Among 8 crystals of space group P3m1, one with a mean nearest-neighbour distance of 3.084 Å, within 0.040 Å, was to be found. Candidates were calculated one at a time with rev-vdW-DF2 in VASP. Known values of the mean atomic mass for all candidates are listed below.

| candidate | mean atomic mass (u) |
|---|---|
| SnPb2TeSe2 | 136.44 |
| Ti7SiC8 | 28.70 |
| Si2Sn3C3 | 56.04 |
| VWMo2Te8 | 120.62 |
| ZnGe2SnTe5 | 107.48 |
| W2Sn2Te3S5 | 95.68 |
| NbReSe3S | 91.35 |
| ReSnSe2S2 | 87.83 |

For crystals of space group P3m1, a higher mean atomic mass has been found in earlier results to go mostly with a larger mean nearest-neighbour distance. The choice was guided by this.

First, W2Sn2Te3S5 was calculated, with a result of 2.712 Å. Too low, so the search moved to a higher mean atomic mass, choosing VWMo2Te8 at 120.62 u. It gave 2.725 Å. Too low a result was obtained, and the next candidate, SnPb2TeSe2, was picked for its higher mean atomic mass of 136.44 u. Its result is 3.082 Å. This lies within the tolerance, and the search was stopped after three runs, with this crystal as the result.